# Target volume per atom of Ti4AlInC2 (P-6m2): search over biaxial strain in the (0001) plane

For Ti4AlInC2 (P-6m2), the biaxial strain in the (0001) plane is to be found at which the volume per atom equals 13.81 Å³ to within 0.06 Å³. The question is answered by calculations with PET-OMAD-S, using UPET. No settings other than -3, -1.5, 0, +1.5 and +3 % were considered in the calculations.

At −3 %, the first run yields 13.53 Å³. The next run used −1.5 %, which gave 13.83 Å³. This setting was chosen on the side indicated by physics, since stretching a crystal usually gives it more volume and the preceding value was too low. The target 13.81 Å³ is thereby reached within the tolerance, and no further runs were made.